Using HSE03 in VASP, we calculate the minimum direct gap of 12 crystals that contain calcium one at a time until we find one at 4.07 eV, within 0.10 eV. We did not relax the structures with the same method. They had been relaxed with PBEsol before these calculations.

The following table lists the mean atomic mass of each candidate, known before the search.

| candidate | structure | mean atomic mass (u) |
|---|---|---|
| SrCaTi2O6 | Fm-3m | 31.9 |
| CaTiO3 | cubic perovskite | 27.2 |
| Ca2ScTaO6 | P4/mmm | 40.2 |
| CaTiO3 | R3m | 27.2 |
| Ca3BiN | Pm-3m | 68.6 |
| Ca3PbO | Pm-3m | 68.7 |
| CaS | rock salt | 36.1 |
| Ca2VBO6 | R3 | 23.8 |
| Sr2CaGa3Sn3H3 | R3 | 65.3 |
| Ca3SbN | Pm-3m | 51.2 |
| CaTi2PbO6 | P4/mmm | 43.9 |
| Sr2CaGa3Ge3H3 | R3 | 53.8 |

We let earlier results guide the search. For crystals that contain calcium, those with a higher mean atomic mass have mostly shown a smaller minimum direct gap.

For the first candidate, CaTi2PbO6, the result is 2.53 eV. The target lies higher, so we went to a crystal with a lower mean atomic mass: CaTiO3 (cubic perovskite), at 27.2 u, which gives 3.65 eV. That is too low, so the next candidate should have a lower mean atomic mass. We chose Ca2VBO6, whose mean atomic mass is 23.8 u, and it gives 4.10 eV. This crystal is the one we were looking for, so the search stops here.